### Matching a required density among crystals of two elements

Task: find which of 10 crystals of two elements has a density of 9.322 g/cm³, within 0.200 g/cm³. Density is calculated one candidate at a time with r2SCAN+D4 in the unnamed code.

Known mean atomic mass for all candidates is listed below.

| candidate | structure | mean atomic mass (u) |
|---|---|---|
| GaN | WC type | 41.9 |
| SiO2 | Pa-3 | 20.0 |
| BaS2 | C2/c | 67.2 |
| GaP | R-3m | 50.3 |
| CaF2 | fluorite | 26.0 |
| Sb2Te3 | R-3m | 125.3 |
| HgF2 | fluorite | 79.5 |
| Si3N4 | P6_3/m | 20.0 |
| Cu2S | P4_32_12 | 53.1 |
| ZnS | P6_3mc | 48.7 |

The choice is guided by earlier results for crystals of two elements: where the mean atomic mass is higher, the density is mostly higher as well. GaN is calculated first and gives 7.107 g/cm³. The value is too low. HgF2, whose mean atomic mass is higher at 79.5 u, gives 9.347 g/cm³. That meets the target within the tolerance. This crystal is the one sought, and the search ends here.